Calculations with MACE-MPA-0, performed in MACE, are used to locate the share of Ti replaced by Ge at which TiO2 (P6_3/mmc) has a density of 2.3 g/cm³, within 0.1 g/cm³. Within this study, a crystal can be computed at 0, 25, 50, 75 and 100 % only.

An initial run is made at 25 %, and it gives 2.0 g/cm³.
The value falls short of the target. Since one point alone gives no direction, a further run follows at 75 %, yielding 2.5 g/cm³.
A straight line through the previous two results meets the target at approximately 55 %. Running at the nearest available setting, 50 %, gives 2.2 g/cm³.
That is close enough to the target of 2.3 g/cm³, so the search stops after three runs.